The question addressed here is which of 9 crystals of space group Pm that contain sulfur reaches a formation energy of −0.5624 eV/atom, with a tolerance of 0.0300 eV/atom. It is answered by calculating the formation energy with PET-OMat-S+D3(BJ) in UPET, candidate by candidate. The volume per atom of each candidate is known from earlier calculations and is listed below.

| candidate | volume per atom (Å³) |
|---|---|
| In2SeS | 27.95 |
| Sr2AlIn3S8 | 24.80 |
| HgPb3SeS3 | 31.43 |
| ZrTiS6 | 18.94 |
| ZrHfSn2S8 | 22.26 |
| ZrSnSe2S2 | 23.88 |
| W3MoTe2Se4S2 | 20.49 |
| Cd4TeSe2S | 29.17 |
| Mg4TeSe2S | 26.43 |

Previous results for crystals of space group Pm that contain sulfur suggest that the formation energy is mostly higher when the volume per atom is larger, and the candidates are chosen accordingly.

ZrSnSe2S2 is taken as the starting candidate, and its formation energy is found to be −0.9249 eV/atom. With the value too low, In2SeS is chosen next for its larger volume per atom of 27.95 Å³. The calculation returns −0.5438 eV/atom. This crystal therefore meets the target of −0.5624 eV/atom within the tolerance and is the one sought.